Identifying a crystal with a prescribed minimum direct gap among crystals of two elements

Among 10 crystals of two elements, one with a minimum direct gap of 1.908 eV within 0.200 eV is sought. Candidates are calculated one after the other with BLYP+D3(BJ) using SIESTA 5.4.2. Values of the mean nearest-neighbour distance, obtained in earlier calculations, are available for all candidates and are given below.

```
candidate           mean nearest-neighbour distance (Å)
In2O3 (R-3)                                        2.15
MgCl2 (R-3m)                                       2.52
ZnSe (zinc blende)                                 2.47
SiO2 (I4_1/amd)                                    1.78
Mg3As2 (P-3m1)                                     2.63
CdSe (wurtzite)                                    2.66
CdSe (zinc blende)                                 2.65
LiO (P6_3/mmc)                                     1.81
NaN3 (R-3m)                                        1.53
SiO2 (C2)                                          1.64
```

In selecting candidates, use is made of the observation, based on earlier results for crystals of two elements, that a larger mean nearest-neighbour distance is mostly associated with a smaller minimum direct gap.

As the first candidate, CdSe (zinc blende) is calculated, yielding a minimum direct gap of 0.659 eV. The result is below the target, which points to a crystal with a smaller mean nearest-neighbour distance. For ZnSe, with a mean nearest-neighbour distance of 2.47 Å, the value obtained is 1.387 eV. To raise the result, a candidate with a smaller mean nearest-neighbour distance is selected, namely LiO (1.81 Å). It yields 1.891 eV. The result matches the target of 1.908 eV within the tolerance, so this crystal is identified as the one sought.